Problem: find a crystal among 13 yttrium-doped crystals with a change in volume per atom of 2.1 %, within 0.2 %. Method: calculate the change in volume per atom with PET-MAD-S 1.6 in UPET 0.3.1, candidate by candidate.

For each candidate the distance to the site's neighbours is already known from earlier calculations:

| candidate | crystal structure | defect | mean distance to neighbours (Å) |
|---|---|---|---|
| PaN | rock salt | Y-doped, cell of 54 atoms | 2.4795 |
| LuCu5 | I-4m2 | Y-doped, −2% biaxial strain in the (001) plane, cell of 24 atoms | 2.9098 |
| Ti2AlNi2Sb | R3m | Y-doped, cell of 24 atoms | 2.8410 |
| KLaSiS4 | P2_1/m | Y-doped, cell of 28 atoms | 2.8050 |
| LaPd2Sb2 | P4/nmm | Y-doped, cell of 30 atoms | 3.5718 |
| MgZn3O4 | P3m1 | Y-doped, cell of 32 atoms | 2.1228 |
| Sc7InN8 | C2/m | Y-doped, cell of 48 atoms | 2.3285 |
| ZrTiC2 | R-3m | Y-doped, cell of 28 atoms | 2.4001 |
| ScIr2 | cubic Laves | Y-doped, cell of 24 atoms | 3.1367 |
| ScInCu | P6_3/mmc | Y-doped, cell of 36 atoms | 3.1604 |
| SrCu4As2 | R-3m | Y-doped, cell of 28 atoms | 3.2348 |
| LiLaSb2 | P4/nmm | Y-doped, cell of 32 atoms | 3.4235 |
| BaSrIn2O5 | Cc | Y-doped, cell of 36 atoms | 2.5405 |

In yttrium-doped crystals, as earlier results show, the change in volume per atom is mostly smaller where the distance to the site's neighbours is larger. This points to which candidate to take.

1. For the first candidate, Y-doped PaN, the calculation gives −0.3 %.
2. This is too low, so the next candidate should have a smaller distance to the site's neighbours: Y-doped MgZn3O4, with 2.1228 Å. It gives 2.9 %.
3. A linear estimate based on the last two results points to a distance to the site's neighbours of about 2.2120 Å. We take Y-doped Sc7InN8, whose distance to the site's neighbours of 2.3285 Å is closest among those left, and get 1.3 %.

The search therefore ends without a match. Taken together, the results so far and the rule that guided the search place the distance to the site's neighbours of the wanted crystal between 2.1228 Å and 2.3285 Å, yet none of the untried candidates falls in that range. The nearest value came from Y-doped MgZn3O4, at 2.9 %. This conclusion rests on three runs.